Goal: a density of 15.811 g/cm³, to within 0.400 g/cm³. The candidates are 12 crystals of space group R-3m. r2SCAN calculations in the unnamed code are run for one at a time.

We already have the mean atomic mass for all candidates:

| candidate | mean atomic mass (u) |
|---|---|
| Al2HgSe2 | 82.5 |
| Pt4GeTe5 | 149.1 |
| HfTaC2 | 95.9 |
| Pt4GeSe5 | 124.8 |
| AgPt | 151.5 |
| ZrTiGe2 | 71.1 |
| NaAsSe2 | 64.0 |
| CdGeN2 | 53.3 |
| Sc2SeS | 50.2 |
| Pt4GeS5 | 101.3 |
| LiCuCl2 | 35.3 |
| Cs2NaCoF6 | 46.2 |

Earlier results for crystals of space group R-3m show a trend. Those with a higher mean atomic mass mostly have a higher density. This guides the choice.

Candidate one is Al2HgSe2. Its calculated density is 4.882 g/cm³.

This falls short. A higher mean atomic mass should help, so AgPt is tried. Its mean atomic mass is 151.5 u, its result 15.703 g/cm³.

This is within the tolerance. It is the crystal we were looking for.